Goal: a volume per atom of 10.30 Å³ ± 1.00 Å³ among 12 crystals of space group Cmm2. Candidates are calculated one by one (PBE, VASP).

The table gives the known mean atomic mass for every candidate.

```json
[
  {"candidate": "As", "mean atomic mass (u)": 74.9},
  {"candidate": "GeAs4", "mean atomic mass (u)": 74.5},
  {"candidate": "Zn4SeS3", "mean atomic mass (u)": 54.6},
  {"candidate": "Be2B3", "mean atomic mass (u)": 10.1},
  {"candidate": "ZrH5", "mean atomic mass (u)": 16.0},
  {"candidate": "RbCd2Br4", "mean atomic mass (u)": 90.0},
  {"candidate": "CaH8", "mean atomic mass (u)": 5.3},
  {"candidate": "Bi2Te2O3", "mean atomic mass (u)": 103.0},
  {"candidate": "Li3MgCl3", "mean atomic mass (u)": 21.6},
  {"candidate": "SiC", "mean atomic mass (u)": 20.0},
  {"candidate": "Si", "mean atomic mass (u)": 28.1},
  {"candidate": "KH3", "mean atomic mass (u)": 10.5}
]
```

The choice is guided by earlier results for crystals of space group Cmm2: a higher mean atomic mass mostly means a larger volume per atom. The first candidate is Bi2Te2O3, with a volume per atom of 23.78 Å³. The result is too high. Zn4SeS3, with the lower mean atomic mass of 54.6 u, follows and gives 21.02 Å³. To come down, the search turns to a lower mean atomic mass: SiC (mean atomic mass 20.0 u) yields 10.50 Å³. SiC meets the target with 10.50 Å³, after three runs.